# Searching among crystals that contain potassium for a set value of formation energy

This search covers 16 crystals that contain potassium. The target is a formation energy of -1.45 eV/atom, within 0.09 eV/atom. SevenNet-l3i5 calculations in SevenNet are run for one candidate at a time. The table below gives the volume per atom of each candidate, taken from earlier calculations.

| candidate | volume per atom (Å³) |
|---|---|
| KZr2BiO6 (Amm2) | 15.0 |
| KLaTi2O6 (I-42m) | 12.2 |
| K3Ta2NbO9 (P4/mmm) | 13.2 |
| KTi2BiO6 (Amm2) | 12.7 |
| KCuBi2O6 (R32) | 14.4 |
| KSbF6 (P4_2/mcm) | 17.7 |
| K8NbGaO8 (C2/m) | 20.6 |
| K2TaNbO6 (Fm-3m) | 13.2 |
| K2NaLiTa4O12 (Amm2) | 12.9 |
| RbK3Ta4O12 (C2) | 16.6 |
| KCuAs (P6_3/mmc) | 25.3 |
| KLaHfTiO6 (F-43m) | 13.1 |
| KYNb2O6 (I-42m) | 13.0 |
| K2TaBiO6 (Amm2) | 14.4 |
| KScSn2O6 (Amm2) | 13.7 |
| Rb3K3Au2O2 (P-4m2) | 32.8 |

The choice of candidates follows a trend seen in earlier results for crystals that contain potassium. In these, a larger volume per atom usually comes with a higher formation energy. The first candidate is KLaHfTiO6. Its formation energy comes out as -3.10 eV/atom. This is too low. A crystal with a larger volume per atom is next: KCuAs, with 25.3 Å³. It gives -0.23 eV/atom. A straight line through the last two results puts the target at a volume per atom of about 20.1 Å³. Of the crystals left, K8NbGaO8 comes nearest with 20.6 Å³, and it gives -1.50 eV/atom. This matches the target of -1.45 eV/atom within the tolerance. It is the crystal that was sought.